Search among crystals of space group Cmmm for a given Fermi velocity

This section looks among 9 crystals of space group Cmmm for one whose Fermi velocity lies within 0.400 ×10⁵ m/s of 3.718 ×10⁵ m/s. Each candidate was calculated in turn with optB86b-vdW in VASP. Earlier calculations provide the following values of the mean nearest-neighbour distance for the candidates.

| candidate | mean nearest-neighbour distance (Å) |
|---|---|
| NbW | 2.783 |
| TiNb | 2.814 |
| TiSi | 2.634 |
| ZrHf2N | 2.229 |
| ZnAl | 2.644 |
| AlGe | 2.846 |
| In3Pb | 3.308 |
| TaNb | 2.850 |
| AlIn | 3.080 |

Earlier results for crystals of space group Cmmm show that those with a larger mean nearest-neighbour distance mostly have a higher Fermi velocity, and I used this to guide the choice.

I began with In3Pb, which gave 10.560 ×10⁵ m/s.

As the result was above the target, the next candidate needed a smaller mean nearest-neighbour distance. AlGe, with 2.846 Å, gave 13.404 ×10⁵ m/s.

With AlGe, the value moved away from the target instead of toward it, so the mean nearest-neighbour distance cannot be the only factor. To bring the value down, I chose ZrHf2N, whose mean nearest-neighbour distance is smaller at 2.229 Å. Its result was 3.866 ×10⁵ m/s.

This crystal is the one that was sought, and the search ended after three runs.